### La2Ti3Ag2O10 (I4/mmm): adjusting the pressure to reach a given volume per atom

The task is to find the pressure at which La2Ti3Ag2O10 (I4/mmm) has a volume per atom of 11.44 Å³, to within 0.03 Å³, using calculations with LDA in Quantum ESPRESSO 7.5. Keep in mind that runs are available only at 0, 2.5, 5, 7.5 and 10 GPa, so the answer has to be one of these values.

As a starting point we take 0 GPa, and the result is 11.80 Å³.

Our current result is too high, and we know that pressure lowers the volume per atom. This tells us which side of the range to search, and the next run, with 2.5 GPa, gives 11.61 Å³.

Fitting a straight line through the last two runs, we expect the target at about 4.7 GPa, so the next run is at 5 GPa, the nearest possible setting. It gives 11.44 Å³.

The result is within the accepted tolerance, so we can stop.